The aim is to find, among 10 crystals that contain gallium, one with a minimum direct gap of 0.462 eV, within 0.100 eV. Candidates are calculated one by one with WC in FLEUR. The geometries used here were relaxed with PBEsol in an earlier step.

The mean atomic mass is already known for every candidate:

| candidate | structure | mean atomic mass (u) |
|---|---|---|
| MgGaInO4 | Imma | 38.98 |
| Ga2InP3 | P3m1 | 57.86 |
| GaInN2 | R3m | 53.14 |
| AlGaO3 | R32 | 28.94 |
| Al2GaSb3 | P3m1 | 81.49 |
| Sr2VGaO6 | Fm-3m | 39.19 |
| Sc2GaInN4 | P2/m | 41.31 |
| ScGaInN3 | P3m1 | 45.25 |
| Al2GaAsP2 | Imm2 | 43.43 |
| Sc3GaO6 | R3 | 30.06 |

The choice draws on earlier results for crystals that contain gallium: there, a higher mean atomic mass usually comes with a smaller minimum direct gap.

Candidate one is Ga2InP3, at 0.902 eV. Since the result lies above the target, Al2GaSb3 comes next, with a higher mean atomic mass of 81.49 u. Its value is 0.449 eV. Al2GaSb3 meets the target with 0.449 eV, after two runs.